### Finding a crystal with a target minimum direct gap among crystals that contain caesium

Out of 10 crystals that contain caesium, which has a minimum direct gap of 5.29 eV, within 0.10 eV? I computed candidates one after another with r2SCAN+D3(BJ) in VASP.

Here are the candidates with their formation energy, taken from earlier calculations:

| candidate | structure | formation energy (eV/atom) |
|---|---|---|
| CsPbBr3 | cubic perovskite | -1.65 |
| CsCl | rock salt | -2.29 |
| Cs2CaH2Cl2 | P4/mmm | -1.50 |
| Cs2CdCl2F2 | P4/mmm | -2.36 |
| CsAg2PS4 | I-42m | -0.62 |
| CsBr | P6_3/mmc | -2.10 |
| CsBr | zinc blende | -2.02 |
| CsBr | rock salt | -2.18 |
| CsPbCl3 | cubic perovskite | -1.81 |
| CsPbI3 | cubic perovskite | -1.38 |

Among crystals that contain caesium, those with a higher formation energy have mostly had a smaller minimum direct gap in earlier results. That guides which candidate to try. CsBr (P6_3/mmc) goes first and gives a minimum direct gap of 4.68 eV. Too low. A lower formation energy should help, so the next candidate is CsCl, with a formation energy of -2.29 eV/atom. It gives 5.56 eV. Linear estimate: the target sits at a formation energy near -2.23 eV/atom. Of the remaining candidates, CsBr (rock salt) (-2.18 eV/atom) is closest, giving 4.95 eV. The search stops here with no candidate found. Both the data so far and the guiding rule point to a formation energy between -2.29 eV/atom and -2.18 eV/atom. No untried crystal has one in that range. The closest after three runs was the value for CsCl, 5.56 eV.